Finding the pressure that gives GeSiC2 (C2/m) a prescribed lattice parameter b

The lattice parameter b of GeSiC2 (C2/m) is to be brought to 2.7908 Å, with a tolerance of 0.0020 Å, by varying the pressure. All values are obtained from GFN1-xTB calculations in tblite. It is assumed that runs are possible at 0, 1.5, 3 and 6 GPa and at no other settings.

A first run is made at 6 GPa, and a value of 2.7543 Å is obtained. It is known that pressure usually shortens the lattice parameters. With the current value too low, the setting is therefore moved to 3 GPa, and 2.7723 Å is obtained. A straight-line estimate from the last two runs gives approximately -0.1 GPa. The nearest possible setting, 0 GPa, is taken, and a value of 2.7908 Å results. This meets the target: at 0 GPa, the value is 2.7908 Å.

A summary of all runs is given in the following table, arranged in the order in which they were made.

\begin{tabular}{lr}
\hline
pressure (GPa) & b (Å) \\
\hline
6 & 2.7543 \\
3 & 2.7723 \\
0 & 2.7908 \\
\hline
\end{tabular}